Adjusting the uniaxial stress of Ti4CN3 (Pm-3m) by strain along [110] under uniaxial stress

The question for Ti4CN3 (Pm-3m) is at which strain along [110] under uniaxial stress its uniaxial stress reaches 3.02 GPa, within 0.30 GPa. We answer it with GFN1-xTB calculations in tblite. We cannot choose the setting freely, because runs are possible only at -1, -0.5, +0.5 and +1 %.

At +0.5 %, the starting point, the result is 1.48 GPa. Our current result is too low. We know from physics that more stretching needs more tensile stress. This points to +1 % as the next setting, and the calculation gives 2.91 GPa. This is within the tolerance of the target, so the search ends here.